At which strain along [0001] under uniaxial stress does MgSiO3 (R3c) have a band gap of 6.06 eV? A deviation of up to 0.04 eV is accepted. The search uses r2SCAN calculations run in Quantum ESPRESSO. Structures were not relaxed in this step. They had been relaxed beforehand with PBE. The set of accessible settings is limited to -3, -1.5, 0, +1.5 and +3 %.

Run 1: 0 %. Result: 5.71 eV.
This value is too low. One run does not show which way to go. A second run is therefore made at -3 %. It gives 6.05 eV.
The condition is fulfilled. No further runs are needed.